Matching a target formation energy within crystals of space group R3m that contain carbon

We screened 11 crystals of space group R3m that contain carbon for a formation energy of -0.632 eV/atom, within 0.040 eV/atom, by calculating one candidate at a time with PBE in GPAW. The volume per atom of each candidate, known from earlier calculations, is listed below.

| candidate | volume per atom (Å³) |
|---|---|
| NbWCN | 10.86 |
| HfGeSnC | 20.01 |
| ZrTaSiC | 15.09 |
| GePb2C | 25.92 |
| TiTaVC | 13.88 |
| TaGaC2 | 13.87 |
| HfTaC2 | 15.07 |
| TiWC | 12.76 |
| TiTaSiC | 13.65 |
| HfTaSiC | 14.90 |
| NbVCN | 10.07 |

The selection relied on a trend observed earlier for crystals of space group R3m that contain carbon: where the volume per atom was larger, the formation energy was mostly higher as well. The calculation for TiTaVC, the first candidate, yielded -0.312 eV/atom. The value lay above the target, and the search moved to a smaller volume per atom. The candidate NbWCN, with a volume per atom of 10.86 Å³, gave -0.362 eV/atom. As the result was too high, NbVCN followed, with a smaller volume per atom of 10.07 Å³. It gave -0.767 eV/atom. The search terminated after three runs without identifying the wanted crystal. Its volume per atom was constrained by the results and the guiding rule to lie between 10.07 Å³ and 10.86 Å³, yet the untried candidates all lay outside this range. The result closest to it was -0.767 eV/atom, obtained for NbVCN.